# Searching crystals that contain gallium for a given formation energy

The goal is to find, among 11 crystals that contain gallium, a crystal whose formation energy is -0.173 eV/atom to within 0.020 eV/atom. The formation energy was computed with AM05 in SIESTA 5.4.2, candidate by candidate. Here are the candidates with their known mean atomic mass:

```
candidate          mean atomic mass (u)
YGaP2 (P-4m2)                     55.14
GaAg2Au (P-6m2)                  120.61
Li2Ga5 (P4/mbm)                   51.79
GaBP2 (P-4m2)                     35.62
GaInAsP (R3m)                     72.61
Ga2SbP (Cm)                       73.05
GaIn2AsP2 (Cm)                    72.71
Ga3InAsN3 (P3m1)                  55.12
Al2GaIn3N6 (Cm)                   46.02
GaIn3Sb3As (Pmm2)                106.80
Ga2InN3 (Imm2)                    49.38
```

What helps here is that, in earlier results for crystals that contain gallium, a higher mean atomic mass has mostly come with a higher formation energy. So the mean atomic mass can guide which one to check.

GaBP2 comes first, at -0.219 eV/atom.

The value falls short, so the search moves to a higher mean atomic mass. Ga2InN3, with 49.38 u, comes out at -0.449 eV/atom.

Ga2InN3 went in the opposite direction to what the mean atomic mass suggested, so the mean atomic mass is only a rough guide. Since the result is below the target, I picked a crystal with a higher mean atomic mass, GaIn3Sb3As with 106.80 u, and got -0.125 eV/atom.

That's too high, so next is a crystal with a lower mean atomic mass: Ga2SbP, at 73.05 u. It gives -0.193 eV/atom.

This one meets the target of -0.173 eV/atom, so the search ends here after four runs.